Search among 16 crystals that contain gallium for an effective electron mass of 0.205 mₑ, within 0.030 mₑ. Method: PBE in CP2K, one candidate per run. Structures: relaxed with PBEsol prior to these calculations.

The table below lists the band gap of every candidate, taken from earlier calculations.

```
candidate           band gap (eV)
YAlGaInO6 (R3)              3.024
ScGa3O6 (R-3)               3.491
Sc2Al4GaInO12 (P1)          3.582
Y2ScAlGaN5 (Cm)             0.922
AlGa3In2N6 (P1)             1.388
ScGa3O6 (R3)                3.321
Ga2O3 (Pbcn)                2.418
AlGaB2O6 (R-3)              4.961
GaCl2 (Pnna)                3.515
ZnGa2Se2S2 (C2)             1.826
Sc4GaN5 (R-3m)              0.354
AlGaInAs3 (Cm)              0.554
Ga3InB2N6 (P3m1)            0.925
AlGaInP3 (P3m1)             1.129
Al2Ga3InP6 (P-4m2)          1.449
Al3GaInAs5 (Pm)             0.796
```

For crystals that contain gallium, earlier results indicate that band gaps and effective electron masses mostly rise together. Candidates are chosen accordingly.

Starting with AlGa3In2N6, the calculation gives 0.150 mₑ. Below target. ZnGa2Se2S2, whose band gap is larger at 1.826 eV, gives 0.178 mₑ. With a target of 0.205 mₑ, this crystal meets the criterion, and no further crystals are needed.